The study searches 11 crystals that contain selenium for one with a minimum optical phonon frequency of 80.32 cm⁻¹, within 3.00 cm⁻¹. We compute the minimum optical phonon frequency for one candidate after another, using PBEsol in the unnamed plane-wave code. From earlier calculations, the volume per atom of each candidate is known:

| candidate | volume per atom (Å³) |
|---|---|
| SnPb3Se4 (C2/m) | 27.837 |
| MgCd5Te3Se3 (P3m1) | 30.806 |
| CdHgTeSe (Pmm2) | 31.344 |
| Ga2Ag2TeSe3 (Fmm2) | 25.595 |
| Co2SeS (P-6m2) | 12.914 |
| Zn4BeSe5 (I-4) | 21.120 |
| LaAg2BiSe2O2 (P4mm) | 18.846 |
| FeTeSe (Pmn2_1) | 18.112 |
| In2Ag2SeS3 (C2) | 24.634 |
| In2AgBiSe2 (I-4m2) | 30.637 |
| Mg2Cd2TeSe3 (R3m) | 28.739 |

Earlier work on crystals that contain selenium shows the minimum optical phonon frequency mostly falling as the volume per atom rises, so candidates with a larger volume per atom are expected to have a lower minimum optical phonon frequency. For SnPb3Se4, the first candidate, we obtain a minimum optical phonon frequency of 44.82 cm⁻¹. Since the value lies below the target, we choose a smaller volume per atom and calculate Zn4BeSe5 (21.120 Å³), which gives 79.51 cm⁻¹. This crystal is the one the search looks for, so it ends here.